Target: a lattice parameter a of 5.5641 Å ± 0.0100 Å for In3Cu2 (C2/m). Setting varied: pressure. Method: PET-MAD-S 1.6 in UPET. Runs are available only at 0, 2.5, 5 and 7.5 GPa.

The first run, at 0 GPa, gives 5.7834 Å. The result so far is too high. Since pressure usually shortens the lattice parameters, the next run uses 2.5 GPa, which gives 5.6589 Å. A linear estimate from the last two runs puts the target near 4.4 GPa. The closest setting available is 5 GPa, and it yields 5.5696 Å. The result matches the target of 5.5641 Å within the tolerance, so the search stops after three runs.